Finding the right biaxial strain in the (0001) plane for the in-plane stress of BN (P6_3/mmc)

To find the biaxial strain in the (0001) plane at which BN (P6_3/mmc) has an in-plane stress of 12.41 GPa (within 2.00 GPa), I did a series of LDA runs with Quantum ESPRESSO 7.5. I should mention that I'm limited to -1.5, -0.75, +0.75 and +1.5 %, and runs at any other setting aren't possible.

A first calculation at −0.75 % came out at −8.83 GPa. So far the value had come out too low. As more stretching needs more tensile stress, the sensible next step was +0.75 %, and that run gave 8.21 GPa. That was the right direction but not far enough. Continuing to +1.5 % gave 15.82 GPa. None of the available settings gets within the tolerance. The target of 12.41 GPa sits between the results for +0.75 % and +1.5 %, adjacent settings, and the better of them is +1.5 % with 15.82 GPa. A linear interpolation suggests the target would be reached at about +1.16 %.